r2SCAN calculations in the unnamed code are used to find the biaxial strain in the (0001) plane at which TiZnO3 (R-3) has an electronic permittivity of 5.30, to within 0.01. Calculations can be done at -1.2, 0, +1.2 and +2.4 % only.

First run at 0 %: 5.32.

This is too high, but one point gives no direction. Trying -1.2 %, which gives 5.30. This is within the tolerance, so the search ends.